In this exercise we ask at which pressure the density of MnFeO3 (R3c) reaches 6.37 g/cm³, within 0.04 g/cm³. We answer it with PBEsol calculations in VASP 6.6.1. Only the settings 0, 3, 6 and 12 GPa are open to us, so we work with these.

We start at 0 GPa. The result is 5.57 g/cm³. The value so far is too low. Since pressure raises the density, the next setting should be 3 GPa. It gives 5.64 g/cm³. Since the last change went the right way but not far enough, the next setting is 6 GPa. It gives 6.23 g/cm³. The last step went the right way but not far enough, so we go further to 12 GPa. This gives 6.35 g/cm³. The result falls within the tolerance, so the search is finished after four runs.

To keep track of the steps, the following table gives each run in turn, starting with the first.

| pressure (GPa) | density (g/cm³) |
|---|---|
| 0 | 5.57 |
| 3 | 5.64 |
| 6 | 6.23 |
| 12 | 6.35 |